For PtSi (Pnma), a lattice parameter a of 5.579 Å is wanted, within 0.006 Å. The share of Pt replaced by Cu that gives it is found from PBEsol calculations in the unnamed plane-wave code. Available settings: 0, 6.25, 12.5 and 25 %. No other settings can be run.

First, 6.25 % is tried. It gives 5.553 Å. The value is too low. Which way to go cannot be told from one run. A second run at 12.5 % gives 5.522 Å.

By a linear estimate, about 1.0 % is needed. This is rounded to 0 %. There, 5.580 Å is obtained. The target of 5.579 Å is therefore reached within the tolerance. The search stops here.